**A target surface energy among films with (11-20) faces**

We look among 12 films with (11-20) faces for one whose surface energy is 0.28 J/m², to within 0.05 J/m². Each candidate is calculated separately with SevenNet-l3i5+D3(BJ) in SevenNet 0.13.0. Earlier calculations give the mean nearest-neighbour distance for each candidate, as follows.

| candidate | crystal structure | film | mean nearest-neighbour distance (Å) |
|---|---|---|---|
| BaAgBi(11-20) | P6_3/mmc | 9.8 Å | 3.039 |
| GdY2N3(11-20) | P-3m1 | 3.4 Å | 2.173 |
| ZrZnO3(11-20) | R3c | 10.6 Å | 1.988 |
| Mg2SeS(11-20) | R3m | 4.1 Å | 2.407 |
| ScZnInO4(11-20) | R3m | 8.6 Å | 2.004 |
| Zn4Se3S(11-20) | R3m | 5.9 Å | 2.366 |
| ScGaIn2N4(11-20) | R-3m | 8.0 Å | 2.124 |
| MgZnO2(11-20) | R-3m | 7.5 Å | 2.051 |
| AlCuNCl(11-20) | P3m1 | 8.1 Å | 1.971 |
| In2AsP(11-20) | R3m | 8.6 Å | 2.573 |
| BeCdHgTe3(11-20) | P3m1 | 4.5 Å | 2.577 |
| ZnGeN2(11-20) | R3m | 6.4 Å | 1.848 |

Among films with (11-20) faces, a larger mean nearest-neighbour distance has mostly gone with a lower surface energy in earlier results, so the search uses that.

First candidate: ZnGeN2(11-20). Its surface energy comes out at 1.53 J/m².

Above target. Next is BeCdHgTe3(11-20), with a larger mean nearest-neighbour distance of 2.577 Å. Result: 0.27 J/m².

That fits, so the search stops with this crystal after two runs.